Using r2SCAN in VASP 6.6.1, I look for the biaxial strain in the (100) plane at which TaWAs2 (Pmm2) reaches a volume per atom of 16.25 Å³, within 0.03 Å³. The settings I can compute are limited to -3.6, -2.4, -1.2 and 0 %.

The first run, at 0 %, gives 16.78 Å³. My current result is too high, and stretching a crystal usually gives it more volume. I therefore chose -1.2 % and obtained 16.55 Å³.

Fitting a straight line to the last two runs, I expect the target near -2.8 %. The run at -2.4 %, the nearest option, gives 16.35 Å³. Since the last step helped but did not suffice, I go further, to -3.6 %, and obtain 16.18 Å³. I stop here without a hit. The target, 16.25 Å³, falls between the results for the adjacent settings -3.6 % and -2.4 %, and neither result is close enough. I record -3.6 % as the closest, with 16.18 Å³, and a linear estimate of about -3.1 % for the point where 16.25 Å³ would be reached.